# The maximum zone-centre phonon frequency without LO shift of crystals of four elements: a targeted search

Among 11 crystals of four elements, a crystal is sought whose maximum zone-centre phonon frequency without LO shift equals 268.72 cm⁻¹ to within 20.00 cm⁻¹. Candidates are calculated one after the other with PET-OMat-S in UPET 0.3.1.

The following table lists the volume per atom of the candidates, taken from earlier calculations.

| candidate | volume per atom (Å³) |
|---|---|
| Nb2IrWO8 (Cmm2) | 12.009 |
| Mn3Pd3AsP2 (P-6) | 14.713 |
| Li2IrOsO6 (R-3) | 10.057 |
| ZrTaCoSi2 (I-4m2) | 15.797 |
| CsRbICl (P4mm) | 50.675 |
| Cu2AuAsS4 (P-42m) | 20.047 |
| NbPtIrW5 (Pmm2) | 16.160 |
| SrHfFe2O6 (R32) | 11.839 |
| CuAgAuSn (Pmmm) | 17.875 |
| Sc2Ni2SnS (R3m) | 17.585 |
| In4BiSbP2 (Pmm2) | 32.060 |

Among crystals of four elements, a larger volume per atom has mostly gone with a lower maximum zone-centre phonon frequency without LO shift in earlier results, and the search makes use of this. The first candidate is NbPtIrW5, whose maximum zone-centre phonon frequency without LO shift comes out as 309.81 cm⁻¹. With the value too high, Sc2Ni2SnS is chosen next for its larger volume per atom of 17.585 Å³. Its result is 262.87 cm⁻¹. This identifies the crystal sought, after two runs.